**Finding the share of W replaced by Mo that gives WO3 (ReO3 type) a chosen volume per atom**

At which share of W replaced by Mo does the volume per atom of WO3 (ReO3 type) come to 14.35 Å³, within 0.01 Å³? Calculations with MACE-MPA-0 in MACE give the answer. Results can be looked up for the settings 0, 33.3, 66.7 and 100 %, but not for any intermediate setting.

The search begins with a run at 100 %. The result is 14.26 Å³. With the first run at the edge of the range and its value too low, there is just one direction left. We continue with 33.3 % and obtain 14.35 Å³. The result lies within the tolerance, and no further runs are needed.